The aim is to find the strain along [110] under uniaxial stress at which the volume per atom of InP (zinc blende) reaches 25.67 Å³, to within 0.03 Å³. This is determined from calculations with PBEsol in VASP. The settings open to calculation are limited to -2.4, -1.2, 0, +1.2 and +2.4 %.

At 0 %, the first calculation gives 25.40 Å³. At this stage the result is too low. It is known that stretching a crystal usually gives it more volume, so the search moved to +1.2 %, which gave 25.53 Å³.

A straight line through the last two runs reaches the target at about +2.5 %. The nearest available setting is +2.4 %, which gives 25.65 Å³. As this is within the tolerance around the target, the search ends.